Searching point defects in crystals that contain nitrogen for a target substitution energy

Among 11 point defects in crystals that contain nitrogen, I wanted one with a substitution energy of -3.52 eV, to within 0.30 eV. The substitution energy was calculated with r2SCAN in the unnamed plane-wave code for one candidate at a time.

For each candidate, the change in volume per atom from earlier calculations is as follows.

| candidate | crystal structure | defect | change in volume (%) |
|---|---|---|---|
| ZnGeN2 | Pna2_1 | Ag-doped, cell of 32 atoms | 1.7 |
| Sc4InN5 | C2/m | O-doped, cell of 30 atoms | -0.2 |
| PtN2 | Pa-3 | Bi-doped, cell of 24 atoms | 5.8 |
| YN | P6_3/mmc | C-doped, cell of 48 atoms | 0.5 |
| Nb5C2N3 | P-6m2 | Si-doped, cell of 40 atoms | 2.5 |
| Zr2HfTi2N5 | Cm | B-doped, cell of 30 atoms | 1.2 |
| InBSbN | R3m | O-doped, cell of 28 atoms | 0.9 |
| Al2PN | C222 | Se-doped, +0.8% biaxial strain in the (110) plane, cell of 32 atoms | 0.2 |
| GaAl3N4 | Pm | Cd-doped, cell of 32 atoms | 2.9 |
| Zn2PN3 | Cmc2_1 | Sb-doped, cell of 36 atoms | 6.8 |
| La2PN | R-3m | O-doped, +1% biaxial strain in the (0001) plane, cell of 28 atoms | -0.5 |

I chose the next candidate using a trend from earlier results for point defects in crystals that contain nitrogen: where the change in volume per atom is larger, the substitution energy is mostly higher as well.

1. For Cd-doped GaAl3N4, the first one I calculated, the substitution energy is 6.14 eV.
2. Above the target, so I went to a smaller change in volume per atom. O-doped La2PN (-0.5 %) gives -3.65 eV.

That matches the target of -3.52 eV within the tolerance, so this crystal is the one, found after two runs.